### Search among crystals that contain oxygen for a chosen shear modulus

Question: which of 14 crystals that contain oxygen has a shear modulus of 74.97 GPa, within 3.00 GPa? Method: SevenNet-l3i5 in SevenNet, one candidate per run. The table lists the formation energy of each candidate, taken from earlier calculations.

```
candidate,formation energy (eV/atom)
Zr4HfO10 (R-3m),-3.32
MgSc4ZnO8 (F-43m),-3.09
YGaO3 (P6_3cm),-2.71
BaPbSO5 (Cm),-1.90
ZnCdCuO3 (P3m1),-0.90
Y6Al2O (Fm-3m),-0.87
ZnCdCu2O4 (P4/mmm),-0.68
NaLiSc4Au2O8 (P-1),-2.53
InCuO (C2/m),-0.49
ZnHgO2 (P3m1),-0.74
ScInSiGeO7 (C2),-2.39
KLaHf2O6 (Pmm2),-3.30
MgZn4HgO6 (Cm),-1.39
CsHf2AlS5O (Amm2),-1.53
```

Earlier results for crystals that contain oxygen show that a higher formation energy mostly goes with a lower shear modulus. This guides the choice of candidates.

YGaO3 is calculated first. It gives 69.15 GPa.

Too low. MgSc4ZnO8 is chosen next for its lower formation energy of −3.09 eV/atom. The result is 67.78 GPa.

The run for MgSc4ZnO8 went the wrong way. The formation energy evidently does not settle the outcome by itself. Being below the target, this points to a crystal with a lower formation energy, and Zr4HfO10, at −3.32 eV/atom, yields 96.34 GPa.

A linear estimate from the last two results gives a formation energy of about −3.15 eV/atom. The closest remaining candidate is KLaHf2O6, at −3.30 eV/atom. The result is 75.84 GPa.

This crystal is the one sought. The search ends.